Searching crystals that contain sulfur for a given heat capacity at 300 K

Among 11 crystals that contain sulfur, one is sought whose heat capacity at 300 K is 24.5 J/(K·mol of atoms), within 0.1 J/(K·mol of atoms). Each candidate is calculated in turn, using PET-OMAD-S in UPET 0.3.1.

The table below lists the mean nearest-neighbour distance of each candidate. These values come from earlier calculations.

```
candidate           mean nearest-neighbour distance (Å)
MgCd2TeS2 (P3m1)                                   2.56
Hf4SiGe3S4 (I-42m)                                 2.61
PbS (rock salt)                                    2.95
Zn2SeS (P-4m2)                                     2.36
Y2SeS (P4/mmm)                                     2.79
Zn2TeS (R3m)                                       2.40
MgS (wurtzite)                                     2.44
WTeS (F-43m)                                       2.52
Sr2SeS (P4/mmm)                                    3.04
La4SeS3 (Pm-3m)                                    2.93
LaYS2 (P4/mmm)                                     2.82
```

Earlier work on crystals that contain sulfur gives a rule. A larger mean nearest-neighbour distance mostly means a higher heat capacity at 300 K. The search follows this rule.

1. The search starts with MgCd2TeS2. It gives 23.4 J/(K·mol of atoms).
2. This lies below the target. A crystal with a larger mean nearest-neighbour distance is tried next: LaYS2, at 2.82 Å. The result is 23.4 J/(K·mol of atoms).
3. This falls short of the target. The next crystal, Sr2SeS, has a larger mean nearest-neighbour distance of 3.04 Å. Its result is 24.4 J/(K·mol of atoms).

So this crystal meets the target of 24.5 J/(K·mol of atoms). The search stops.